### Searching among crystals that contain strontium for a wanted band gap

We want to find, among 10 crystals that contain strontium, a crystal with a band gap of 5.7 eV, allowing 0.2 eV either way. The band gap is calculated for one candidate after another with PBE+D3(BJ) in VASP. The geometry of each crystal comes from an earlier relaxation with PBE, a separate method.

Before starting, it helps to list what we already know: the mean atomic mass of every candidate.

| candidate | structure | mean atomic mass (u) |
|---|---|---|
| BaSr3Cl4F4 | I4mm | 51.50 |
| SrCaGe | Pnma | 66.78 |
| SrAgBi | P6_3/mmc | 134.82 |
| SrLi8MgB4O12 | P2/m | 15.49 |
| Sr2ClF3 | R3m | 44.61 |
| BaSrAlGa7 | Cm | 74.00 |
| BaSrLi8B4O12 | Cmmm | 19.83 |
| SrInBi | P6_3/mmc | 137.14 |
| SrCaTeS | R3m | 71.84 |
| K5Sr2As3 | I4/mmm | 59.55 |

A useful pattern from earlier results: among crystals that contain strontium, a higher mean atomic mass mostly comes with a smaller band gap. We will use this as a guide.

We start with SrAgBi. The calculation gives 0.0 eV. To bring the value up toward the target, we try Sr2ClF3, with a lower mean atomic mass of 44.61 u. The result is 5.8 eV. This lies within the tolerance, so the search ends with this crystal.